The aim is to identify, among 12 crystals of space group Pm, a crystal with a band gap within 0.100 eV of 1.955 eV. The band gap is obtained with PBE in CP2K 2026.2 for a single candidate at a time. Structural relaxation preceded these calculations and was carried out with PBEsol.

The mean atomic mass is already known for each candidate and is listed below:

| candidate | mean atomic mass (u) |
|---|---|
| Ti2NbWO8 | 41.7 |
| AlCd2Cu | 78.8 |
| CoNi3Si3Ge | 49.0 |
| MnRhB2P2 | 40.2 |
| ZrTa2IrSi4 | 94.7 |
| Cd10Te8SeS | 112.8 |
| Al3GaInAs5 | 64.0 |
| Mg8TeSeS6 | 37.1 |
| LiSc2NbO6 | 28.6 |
| Al3BiO6 | 38.6 |
| Sc2Al3Ga3N8 | 30.8 |
| ScAl3O6 | 22.2 |

Among crystals of space group Pm, a higher mean atomic mass has generally gone together with a smaller band gap in earlier results, and the search makes use of this.

For Ti2NbWO8, the first candidate, the calculation yields 0.000 eV.

The value lies below the target. The search therefore turns to ScAl3O6, whose mean atomic mass of 22.2 u is lower, and obtains 3.365 eV.

According to a linear estimate, a mean atomic mass of approximately 30.4 u should meet the target. The nearest of the remaining crystals is Sc2Al3Ga3N8, whose mean atomic mass is 30.8 u, and the calculation gives 2.862 eV.

This is too high, so a crystal with a higher mean atomic mass is taken next: MnRhB2P2, whose mean atomic mass is 40.2 u. It gives 0.000 eV.

A straight line through the preceding two results points to a mean atomic mass of about 33.8 u. The candidate nearest this value is Mg8TeSeS6 (37.1 u), for which 1.918 eV is obtained.

This value agrees with the target of 1.955 eV within the tolerance, so this crystal is the one sought.